Screening crystals that contain zirconium for a wanted mean nearest-neighbour distance

Target: a mean nearest-neighbour distance of 2.4006 Å, within 0.0300 Å, for one of 10 crystals that contain zirconium. Calculations are done one at a time with PBEsol in VASP 6.6.1. Listed below is the mean atomic mass of every candidate, known in advance.

| candidate | structure | mean atomic mass (u) |
|---|---|---|
| Zr3HfO8 | C222 | 48.35 |
| SrZrPI | R3m | 84.18 |
| Zr3PbO8 | Cmmm | 50.74 |
| ZrNb3CN3 | Pm | 53.00 |
| ZrTi2WSi4 | Pmmm | 60.39 |
| ZrSnO4 | C2/m | 45.66 |
| Zr4H3F | I-42m | 48.36 |
| LiZr2AlO6 | Pmm2 | 31.24 |
| ZrAl2Pt | Pmma | 85.07 |
| Zr2Hf3W3C4 | P3m1 | 109.79 |

Among crystals that contain zirconium, a higher mean atomic mass mostly goes with a larger mean nearest-neighbour distance, according to earlier results. The choice follows this.

Starting with ZrTi2WSi4, the mean nearest-neighbour distance comes out at 2.5793 Å.

To bring the value down, Zr3HfO8 is chosen (mean atomic mass 48.35 u, lower). Result: 2.0591 Å.

A straight line through the last two results puts the target at a mean atomic mass of about 56.25 u. Nearest among those left is ZrNb3CN3 (53.00 u), which gives 2.1946 Å.

Search ends without a match. From the results so far and the rule guiding the search, the wanted crystal should have a mean atomic mass between 53.00 u and 60.39 u, but none of the untried candidates falls in that range. Closest result: ZrTi2WSi4, with 2.5793 Å. Total: three runs.